Biaxial strain in the (0001) plane needed to reach a target band gap in AlBiO3 (R-3)

At which biaxial strain in the (0001) plane does the band gap of AlBiO3 (R-3) reach 2.83 eV, within 0.01 eV? This is answered here by calculations with PBE+D3(BJ) in the unnamed code. The data set covers the settings -1.2, 0, +1.2 and +2.4 % and no others.

At 0 %, the starting point, the result is 2.94 eV. Too high so far. A second point is needed to see the direction, and the run at +1.2 % gives 2.83 eV. Since this lies within the tolerance, the search is finished.